This entry determines the share of Cu replaced by Pt at which Cu (fcc) attains a shear modulus of 83.65 GPa, within a tolerance of 1.00 GPa. The calculations use PBEsol and were run in VASP. The available settings are restricted to 0, 25, 50 and 75 %, and no intermediate values can be computed.

The first run, at 25 %, gives 62.11 GPa.

The result lies below the target. To establish which way to move, a second run is made at 75 %, yielding 83.55 GPa. The deviation from the target is within the tolerance, and the search ends here.